Finding the biaxial strain in the (0001) plane that gives CoAgO2 (P6_3/mmc) a chosen minimum direct gap

My aim was to find the biaxial strain in the (0001) plane for which the minimum direct gap of CoAgO2 (P6_3/mmc) comes to 1.369 eV with an accuracy of 0.004 eV. I did this with r2SCAN in the unnamed plane-wave code. The settings available to me were 0, +0.75, +1.5 and +2.25 %, and no others.

The first calculation was at 0 %, and the result was 1.311 eV. Since I had started at one end of the range and the result was too low, I could only move in one direction. I chose +0.75 % next, and it gave 1.342 eV. Using the last two runs for a linear estimate, I expected the target at roughly +1.40 %. At +1.5 %, the closest setting I had, the result was 1.370 eV. At +1.5 % I got 1.370 eV, which meets the target, so the search ended here after three runs.